Which of 10 crystals of space group P-4m2 reaches a longitudinal speed of sound of 3.08 km/s within 0.20 km/s? I address this with AM05 calculations in SIESTA, one candidate after another.

Each candidate's mean atomic mass is known in advance, as listed in the following table.

| candidate | mean atomic mass (u) |
|---|---|
| Hg2SeS | 128.1 |
| CuAgBr2 | 82.8 |
| Ga2SbP | 73.0 |
| Cd2SeS | 84.0 |
| Mg2SeS | 39.9 |
| Zn2SeS | 60.4 |
| Al4AsP3 | 34.5 |
| GaBN2 | 27.1 |
| GaBP2 | 35.6 |
| Al2SbP | 51.7 |

Since earlier results for crystals of space group P-4m2 mostly pair a higher mean atomic mass with a lower longitudinal speed of sound, I use the mean atomic mass to pick which candidate to try. The first candidate is GaBN2, for which I obtain 9.69 km/s. With the result above the target, I move to Hg2SeS, whose mean atomic mass of 128.1 u is higher. The calculation gives 3.16 km/s. I therefore take this crystal as the one I was looking for, since its result meets the target within the tolerance. In total I made two runs.